Formation energy among crystals of space group Imm2 that contain oxygen

Among 9 crystals of space group Imm2 that contain oxygen, a crystal with a formation energy within 0.0300 eV/atom of -1.1996 eV/atom is sought. Each candidate is calculated in turn with AM05, using SIESTA 5.4.2. The volume per atom of each candidate, known from earlier calculations, is listed below.

```
candidate	volume per atom (Å³)
Al2W2SO7	11.10
Mg2Zn2SiSnO8	10.68
Mg2Zn3O5	11.99
Zn3Sn2O5	15.30
BaSrRu2O6	12.41
BaCaRu2O6	12.12
BaRu2PbO6	12.53
Zn3Cd2O5	13.43
Al2W2S5O3	14.99
```

Earlier results for crystals of space group Imm2 that contain oxygen show that those with a larger volume per atom mostly have a higher formation energy. This trend guides the choice of candidates.

1. A first calculation for BaSrRu2O6 gives -1.8839 eV/atom.
2. Below the target, the search moves to a larger volume per atom and takes Al2W2S5O3 (14.99 Å³). This gives -1.2011 eV/atom.

This crystal satisfies the tolerance and is the one looked for, and the search concludes after two runs.